Among 15 arsenic-doped crystals, which one has a maximum gap near the Fermi level of 0.853 eV, to within 0.080 eV? Each candidate is calculated in turn with r2SCAN, using VASP 6.6.1. From previous calculations we already know the change in volume per atom of each candidate. These values are collected in the following table.

| candidate | crystal structure | defect | change in volume (%) |
|---|---|---|---|
| Zn3Al2S6 | R3 | As-doped, cell of 33 atoms | 1.657 |
| Si5Ge2 | Imm2 | As-doped, cell of 28 atoms | -0.289 |
| SrCa4S5 | R-3m | As-doped, cell of 30 atoms | 1.210 |
| Cd4TeS3 | P-43m | As-doped, cell of 32 atoms | 0.541 |
| Si2Ge | C2/m | As-doped, cell of 24 atoms | -0.232 |
| Cd3TeSeS | P3m1 | As-doped, cell of 36 atoms | 0.116 |
| BPO4 | I-4 | As-doped, cell of 30 atoms | 1.885 |
| Zn3Se2S | P3m1 | As-doped, cell of 24 atoms | 1.076 |
| SiGe | P3m1 | As-doped, cell of 24 atoms | -0.059 |
| NaLuS2 | R-3m | As-doped, cell of 28 atoms | 1.245 |
| BP | zinc blende | As-doped, cell of 32 atoms | 1.039 |
| Cr2CdSe4 | spinel | As-doped, cell of 28 atoms | -0.175 |
| Hg3S2Cl2 | I2_13 | As-doped, cell of 28 atoms | 1.616 |
| Zn2SeS | P-4m2 | As-doped, cell of 32 atoms | 0.770 |
| Cs3P2Cl9 | P-3m1 | As-doped, cell of 28 atoms | 0.856 |

Previous work on arsenic-doped crystals shows that a larger change in volume per atom mostly comes with a larger maximum gap near the Fermi level, which gives us a sensible order in which to try the candidates.

Our first candidate, As-doped Zn3Al2S6, gives 1.346 eV. The value lies above the target, and the next choice is therefore As-doped NaLuS2, with a smaller change in volume per atom of 1.245 %. Its result is 1.594 eV. Contrary to the rule of thumb, As-doped NaLuS2 takes us further from the target. Clearly the change in volume per atom does not decide everything, but we carry on. Since the value is too high, we try As-doped Zn2SeS, whose change in volume per atom is smaller at 0.770 %. The result is 1.840 eV. The rule of thumb fails here: As-doped Zn2SeS lies further from the target than before. The change in volume per atom is not all that counts, and the search continues. To bring the value down, we pick a crystal with a smaller change in volume per atom: As-doped Cd3TeSeS, at 0.116 %. This gives 0.576 eV. To bring the value up, we pick a crystal with a larger change in volume per atom: As-doped Cd4TeS3, at 0.541 %. This gives 0.797 eV. This crystal meets the requirement, so no further candidates need to be checked.